Question: what biaxial strain in the (11-20) plane gives MoN (NiAs type) a volume per atom of 10.193 Å³, within 0.010 Å³? The runs below use r2SCAN as implemented in VASP 6.6.1. Runs are available at 0, +0.75, +1.5 and +2.25 % and at no other settings.

At 0 %, the result is 10.004 Å³. My current result is too low, and stretching a crystal usually gives it more volume. I therefore chose +0.75 % and obtained 10.098 Å³. A linear estimate from the two latest runs gives about +1.51 %. The closest setting I can use is +1.5 %. It gives 10.196 Å³. This result lies within the tolerance of the target, and I stop after three runs.